The question to be answered is which of 12 crystals that contain sulfur has a formation energy of -0.5741 eV/atom, within 0.0300 eV/atom. The formation energy is calculated for one candidate at a time with PBE+D3(BJ) in VASP 6.6.1. The volume per atom of each candidate is known from earlier calculations and is listed in the table below.

```
candidate    structure  volume per atom (Å³)
Sn3Se2S4          C2/m                 23.70
Ga4Se3S           P3m1                 23.69
TiTaS4           P-6m2                 18.56
TaMoS4           P-3m1                 18.05
TiTeS           P6_3mc                 22.26
Sc2Bi2Te3S3         Cm                 26.92
VPtSe2S2          C2/m                 18.79
NbInS4           P-6m2                 20.11
VW2MoS8           Pmm2                 17.08
Bi4Se5S           C2/m                 27.71
InAsS4            P2/m                 20.46
Mo4SeS7             Pm                 17.58
```

The selection is guided by earlier results for crystals that contain sulfur, in which a larger volume per atom mostly accompanies a higher formation energy.

A first calculation is made for Sn3Se2S4, giving -0.4678 eV/atom. The value lies above the target. A candidate with a smaller volume per atom is therefore needed, and TiTeS, with 22.26 Å³, is calculated, giving -0.9550 eV/atom. Drawing a straight line through the two most recent results places the target near a volume per atom of 23.39 Å³. The candidate closest to this is Ga4Se3S (23.69 Å³), which yields -0.5903 eV/atom. This result is within the tolerance of the target, so the search among the crystals is complete.